For As2Se3 (C2/m), runs with r2SCAN+D3(BJ) in VASP were used to locate the strain along [010] under uniaxial stress that gives a band gap of 0.781 eV ± 0.006 eV. Calculations are available only at the following settings: -2, -1, 0, +1 and +2 %.

The first run, at 0 %, gives 0.764 eV.

The value is too low, and a single point does not indicate the direction of change. A second run at −1 % gives 0.796 eV.

The search ends without a match. Settings −1 % and 0 % are neighbours, and their results bracket 0.781 eV, yet both fall outside the tolerance. Linear interpolation places the target at roughly −0.5 %. The nearest result is that of −1 %, namely 0.796 eV.